Among 16 films that contain beryllium, we want one with an ionisation energy of 10.114 eV, give or take 0.100 eV. The calculations use r2SCAN in VASP and treat one candidate per run.

Earlier calculations give the mean nearest-neighbour distance of each candidate, listed in the table below.

| candidate | crystal structure | film | mean nearest-neighbour distance (Å) |
|---|---|---|---|
| BeF2(0001) | P3_121 | 12.2 Å | 1.5125 |
| CaBe2As2(11-20) | P-3m1 | 3.9 Å | 2.3445 |
| BeS(10-10) | wurtzite | 11.8 Å | 2.0558 |
| MgBeSe2(11-20) | P3m1 | 7.8 Å | 2.2740 |
| Zn2BeTeS2(010) | Imm2 | 3.9 Å | 2.2174 |
| ZnBeCdSe3(11-20) | P3m1 | 5.9 Å | 2.3357 |
| BeSe(110) | zinc blende | 3.6 Å | 2.1296 |
| Zn2BeS3(11-20) | P3m1 | 3.7 Å | 2.1279 |
| BeO(001) | P4_2/mnm | 8.1 Å | 1.5711 |
| Zn2BeSeS2(11-20) | P3m1 | 3.7 Å | 2.1572 |
| ZnBeHgTe3(010) | Cm | 4.3 Å | 2.4735 |
| Be4CdSe2S3(11-20) | R3m | 7.2 Å | 2.1194 |
| BeSiAs2(110) | I-42d | 15.1 Å | 2.2670 |
| BeCd4Te3Se2(010) | Cm | 8.6 Å | 2.5335 |
| MgBe2As2(11-20) | P-3m1 | 7.5 Å | 2.3198 |
| MgBeHgS3(11-20) | P3m1 | 5.8 Å | 2.2347 |

Among films that contain beryllium, a larger mean nearest-neighbour distance has mostly gone with a lower ionisation energy in earlier results, and the search uses this to choose the next candidate. The search begins with MgBeSe2(11-20), whose ionisation energy is 6.254 eV. The target lies above this result, so the search continues with BeF2(0001), which has a smaller mean nearest-neighbour distance of 1.5125 Å. It yields 10.160 eV. Its result is within the tolerance, so the search stops here with this crystal as the answer.